# Selecting from crystals of space group P3m1 that contain nitrogen by target density of states near the Fermi level

The aim is to find, among 13 crystals of space group P3m1 that contain nitrogen, one with a density of states near the Fermi level of 0.329 states/eV per atom, to within 0.020 states/eV per atom. The density of states near the Fermi level is calculated with PW91 in FLEUR, one candidate at a time. Before the calculations, the structures were relaxed using PBE. Listed below is the mean atomic mass of each candidate, known beforehand.

```json
[
  {"candidate": "HfTiCN", "mean atomic mass (u)": 63.1},
  {"candidate": "NbW2CN2", "mean atomic mass (u)": 83.4},
  {"candidate": "HfTaCN", "mean atomic mass (u)": 96.4},
  {"candidate": "ZrHfCN", "mean atomic mass (u)": 73.9},
  {"candidate": "Ta2W2CN3", "mean atomic mass (u)": 98.0},
  {"candidate": "Ta2NbCN2", "mean atomic mass (u)": 82.5},
  {"candidate": "AlFeSbN", "mean atomic mass (u)": 54.6},
  {"candidate": "NbRuCN", "mean atomic mass (u)": 55.0},
  {"candidate": "TaNbCN", "mean atomic mass (u)": 75.0},
  {"candidate": "HfNbCN", "mean atomic mass (u)": 74.4},
  {"candidate": "NbCrCN", "mean atomic mass (u)": 42.7},
  {"candidate": "NbWCN", "mean atomic mass (u)": 75.7},
  {"candidate": "Ti2NbMoN4", "mean atomic mass (u)": 42.6}
]
```

Earlier results for crystals of space group P3m1 that contain nitrogen show that those with a higher mean atomic mass mostly have a lower density of states near the Fermi level, which guides the choice. The first candidate is HfNbCN, with a density of states near the Fermi level of 0.173 states/eV per atom. The result falls short, so a lower mean atomic mass is tried: NbRuCN, at 55.0 u, gives 0.642 states/eV per atom. The straight line through the two latest results meets the target at a mean atomic mass near 67.9 u. The next candidate, HfTiCN (63.1 u), returns 0.393 states/eV per atom. As the value is above the target, ZrHfCN is chosen next for its higher mean atomic mass of 73.9 u. It yields 0.317 states/eV per atom. The result is close enough to the target, and the search among crystals stops here.